Using HSE06 in the unnamed plane-wave code, we determine at which share of Si replaced by Ge the density of WSi2 (I4/mmm) comes to 10.179 g/cm³, within 0.100 g/cm³. The data set covers the settings 0, 25, 50, 75 and 100 % and no others.

The first run, at 0 %, gives 9.943 g/cm³. Run one used an extreme setting and fell short of the target. With only one direction left to try, 25 % came next and gave 10.558 g/cm³. No available setting meets the target. Of the neighbouring settings 0 % and 25 %, whose results bracket 10.179 g/cm³, neither is close enough, and 0 % comes nearest with 9.943 g/cm³. Linear interpolation between them puts the target at about 10 %.